This search determines the share of S replaced by Se that brings the mean nearest-neighbour distance of PtS2 (single layer) to 2.5006 Å, within 0.0060 Å. Calculations use PBEsol and are performed in VASP 6.6.1. Runs are available only at the following settings: 0, 37.5, 62.5, 75 and 100 %.

The initial calculation at 37.5 % yields 2.4016 Å. Since the value falls short of the target and a single point gives no slope, a run at 62.5 % follows. Result: 2.4229 Å. The change was in the right direction but too small. Continuing to 75 % gives 2.4439 Å. The last step went in the right direction but not far enough. The next run is at 100 %, further on, and gives 2.4990 Å. The search is terminated: the tolerance is satisfied after four runs.

Runs, in chronological order:

```
share replaced (%)  mean nearest-neighbour distance (Å)
37.5                                             2.4016
62.5                                             2.4229
75                                               2.4439
100                                              2.4990
```